Let's find which pressure brings the lattice parameter a of ZrNb3N4 (R-3m) to 3.151 Å, within 0.002 Å. The calculations use PET-MAD-S 1.6 in UPET. The set of possible runs is limited to 0, 2, 4 and 6 GPa.

Our first setting is 0 GPa, and it gives 3.172 Å. The value so far is too high. We know that pressure usually shortens the lattice parameters, so the next setting should lie on the side that corrects this. That points to 2 GPa, which gives 3.162 Å. A straight line through the last two results hits the target at roughly 4.2 GPa. The nearest setting to that is 4 GPa, which gives 3.154 Å. Right direction, not far enough. So we continue to 6 GPa and get 3.145 Å. The search stops with no setting found. The two neighbours 4 GPa and 6 GPa bracket the target, 3.151 Å, but both results are outside the tolerance. We report 4 GPa as the closest, at 3.154 Å, and note that a straight line between the two results reaches the target at about 4.7 GPa.